We looked for a crystal with a minimum direct gap of 2.180 eV, give or take 0.100 eV, among 14 crystals of space group Cm. Candidates were calculated one by one with PBE in VASP.

Earlier calculations have already provided the volume per atom for all candidates. They are:

| candidate | volume per atom (Å³) |
|---|---|
| Cd5HgS6 | 26.25 |
| LaYO3 | 15.45 |
| YAl2In2N5 | 14.03 |
| Al2Ga2As3P | 22.93 |
| GeSnTeSe | 28.41 |
| NbVO5 | 13.50 |
| LiZrTiBiO6 | 15.10 |
| Ti4SN4O | 17.17 |
| Mg2SiGeO6 | 9.96 |
| Al5SbAs3P3 | 22.79 |
| MgZnCdO3 | 13.71 |
| Al4As3P | 22.83 |
| Al5GaInAs7 | 24.34 |
| AlGa6As5P2 | 22.85 |

For crystals of space group Cm, earlier results point to a rule: a larger volume per atom usually means a smaller minimum direct gap. That guides the choice of candidates.

A first calculation for GeSnTeSe gives a minimum direct gap of 0.187 eV.

Too low. We move to a smaller volume per atom and try LaYO3 (15.45 Å³), which gives 3.667 eV.

Going by a linear estimate through the last two results, the target needs a volume per atom of about 20.99 Å³. Next is Al5SbAs3P3, closest at 22.79 Å³, which gives 1.128 eV.

The result is below the target, so the next candidate should have a smaller volume per atom. Ti4SN4O, with 17.17 Å³, comes out at 2.010 eV.

No match this time. For the target (2.180 eV), the results and the selection rule point to a volume per atom somewhere between 15.45 Å³ and 17.17 Å³, and none of the candidates left to try lies there. Closest so far: Ti4SN4O, with 2.010 eV.